Adjusting pressure to reach a target volume per atom in KClO4 (F-43m)

This section finds the pressure at which the volume per atom of KClO4 (F-43m) comes to 15.49 Å³, within 0.10 Å³, using calculations with PBE+D3 in CP2K. Calculations are available only at 0, 1.5, 3 and 4.5 GPa.

The search begins at 3 GPa, which gives 16.08 Å³. So far the value is too high. It is known that pressure lowers the volume per atom, and this points to 4.5 GPa as the next setting. The calculation there gives 15.51 Å³. The target is reached within the tolerance, and the search finishes here.